The question is which biaxial strain in the (110) plane brings the strain normal to the plane of La3Al2FeO9 (P4/mmm) to -1.25 % within 0.10 %. It is answered by runs with PBEsol in VASP. The available settings are limited to -2, -1, +1 and +2 %.

A first calculation at -1 % yields 0.65 %.

So far the value is too high. It is known that a crystal that is stretched in a plane usually gets thinner across it. This points to +2 % as the next setting. The result is -1.21 %.

This meets the target of -1.25 %. The search took two runs.